### Search among crystals of three elements for a given band gap

Sought: a crystal, out of 10 crystals of three elements, whose band gap is within 0.100 eV of 1.876 eV. Method: r2SCAN. Program: the unnamed code. One candidate per run.

For each candidate, the mean nearest-neighbour distance from earlier calculations is as follows.

```
candidate	mean nearest-neighbour distance (Å)
LuAlO3 (cubic perovskite)	1.98
ScPdSi (P-62m)	2.61
Sc8P3I3 (C2/m)	2.69
Ta2WN3 (P-6m2)	2.21
In3As2P (P3m1)	2.60
Al3CoRu2 (Cmmm)	2.52
ZrSeO (P2_13)	2.30
CdHg2S3 (Imm2)	2.55
Ga2InN3 (C222)	1.99
RbIO3 (R3m)	2.07
```

In earlier results for crystals of three elements, mean nearest-neighbour distance and band gap mostly move in opposite directions, with a larger mean nearest-neighbour distance corresponding to a smaller band gap. Candidates are chosen accordingly.

The first candidate is RbIO3. Its band gap comes out as 3.233 eV. Above target, so the next choice is ZrSeO, with a larger mean nearest-neighbour distance of 2.30 Å. It yields 2.368 eV. The straight line through the two latest results reaches the target near a mean nearest-neighbour distance of 2.43 Å. The nearest candidate left is Al3CoRu2, at 2.52 Å, which gives 0.000 eV. Search ended without a match. From the results obtained and the search rule, the wanted crystal should have a mean nearest-neighbour distance between 2.30 Å and 2.52 Å. No untried candidate falls in this interval. Closest result: ZrSeO, with 2.368 eV.